Using CP2K at the PBE level, we searched for the biaxial strain in the (010) plane giving Ta3Al5 (Pmmm) a mean nearest-neighbour distance of 2.750 Å, within 0.003 Å. Only -1.2, 0, +1.2 and +2.4 % can be used as settings for the runs.

A first calculation at 0 % yields 2.771 Å. So far the result is too high, and stretching a crystal usually moves its atoms apart. That points to -1.2 %, which gives 2.750 Å. That falls within the tolerance, which ends the search after two runs.